Using r2SCAN+rVV10 in VASP, we calculate the band gap of 12 crystals of space group R-3c one by one until a value of 5.68 eV, within 0.20 eV, turns up.

Below, each candidate appears with its mean atomic mass, which is already known.

\begin{tabular}{lr}
\hline
candidate & mean atomic mass (u) \\
\hline
CaCO3 & 20.02 \\
CO2 & 14.67 \\
In2O3 & 55.53 \\
AlGaO3 & 28.94 \\
IrTe6Br3 & 119.75 \\
B2Te3 & 80.88 \\
LaGaO3 & 51.33 \\
YAlO3 & 32.78 \\
Y2O3 & 45.16 \\
IrTe6I3 & 133.85 \\
B2S3 & 23.56 \\
B2O3 & 13.92 \\
\hline
\end{tabular}

We choose candidates with one rule in mind: in earlier results for crystals of space group R-3c, those with a higher mean atomic mass mostly had a smaller band gap.

The first candidate is IrTe6Br3, with a band gap of 1.27 eV. That's too low, so next is a crystal with a lower mean atomic mass: Y2O3, at 45.16 u. It gives 4.96 eV. A linear estimate based on the last two results gives a mean atomic mass of about 30.61 u. The closest remaining candidate, AlGaO3 with 28.94 u, gives 3.74 eV. The result for AlGaO3 moved away from the target, against the rule of thumb, so the mean atomic mass is not all that counts. The search goes on. Because the result is too low, CO2 is calculated next. Its mean atomic mass of 14.67 u is lower, and it yields 7.20 eV. A straight line through the last two results puts the target at a mean atomic mass of about 20.94 u. Of the remaining candidates, CaCO3 comes closest, with 20.02 u, and gives 5.72 eV. The value is within the tolerance, so the search ends with this crystal after five runs.